This search covers 10 crystals that contain gallium. The target band gap is 1.6 eV, within 0.1 eV. Candidates are calculated one after the other with rSCAN in VASP 6.6.1. These calculations start from structures relaxed with another method, PBEsol.

The candidates, with their known mean atomic mass:

\begin{tabular}{lrr}
\hline
candidate & structure & mean atomic mass (u) \\
\hline
Al2GaInO6 & R3 & 33.45 \\
ScTaGa2As2 & F222 & 85.87 \\
Mn3GaCo3Ge & P4mm & 60.50 \\
Ga5InAs4P2 & Pm & 68.76 \\
GaBiN2 & P3m1 & 76.68 \\
AlGaSbAs & R3m & 73.35 \\
LuGa3O6 & Cm & 48.01 \\
RbGaTeSe & Fmmm & 90.44 \\
CsGaSeO & Pmm2 & 74.40 \\
AlGa3In2P6 & Cm & 54.30 \\
\hline
\end{tabular}

The choice uses a trend seen before in crystals that contain gallium. Crystals of this kind with a higher mean atomic mass mostly have a smaller band gap. First candidate: Mn3GaCo3Ge. Its band gap comes out at 0.0 eV. The last result is too low, so the search moves to a lower mean atomic mass. Al2GaInO6 (33.45 u) gives 3.8 eV. A linear estimate places the target near a mean atomic mass of 49.11 u. The next candidate is LuGa3O6 (48.01 u), the closest of those remaining, with a result of 2.9 eV. This is too high. The next choice is AlGa3In2P6, whose mean atomic mass is higher, at 54.30 u. It gives 1.6 eV. The result is within the tolerance. This crystal is the answer. The search took four runs.